**Adjusting biaxial strain in the (0001) plane to reach a target mean nearest-neighbour distance for AlGaSbP (R3m)**

Question: at which biaxial strain in the (0001) plane does the mean nearest-neighbour distance of AlGaSbP (R3m) reach 2.459 Å, within 0.001 Å? Answered with MACE-MPA-0 calculations in MACE 0.3.16. Only the settings -1, 0, +1 and +2 % are open for runs.

First run at +2 %: 2.469 Å. The value so far is too high. Since stretching a crystal usually moves its atoms apart, the next setting is 0 %, which gives 2.449 Å. The last two points put the target near +1.0 % on a straight line. Run at +1 %, the nearest available, gives 2.459 Å. That lies close enough to the target of 2.459 Å, and the search stops here after three runs.